A target Young's modulus among crystals with the Heusler structure

Using PET-OMAD-S in UPET, we go through 13 crystals with the Heusler structure one at a time, looking for a Young's modulus of 120.4 GPa within 3.0 GPa.

Earlier calculations give us the volume per atom of every candidate, listed below.

| candidate | volume per atom (Å³) |
|---|---|
| LiAlAg2 | 15.167 |
| TiAlPd2 | 14.738 |
| ZrInAu2 | 18.919 |
| HfAlCu2 | 14.451 |
| LiAlCu2 | 12.291 |
| LiAlAu2 | 14.939 |
| ScGaNi2 | 13.231 |
| MgZnAg2 | 16.196 |
| ScNi2Sn | 14.705 |
| HfNi2Sn | 14.909 |
| LuTiRu2 | 15.826 |
| ScGaAg2 | 17.110 |
| Al2CuRh | 13.021 |

Among crystals with the Heusler structure, a larger volume per atom mostly goes with a lower Young's modulus, according to earlier results. That helps us pick the next candidate. Our first calculation, for Al2CuRh, gives 124.1 GPa. Too high, so we move to a larger volume per atom and try ScGaNi2 (13.231 Å³), which gives 118.8 GPa. That is within the tolerance, so the search is over.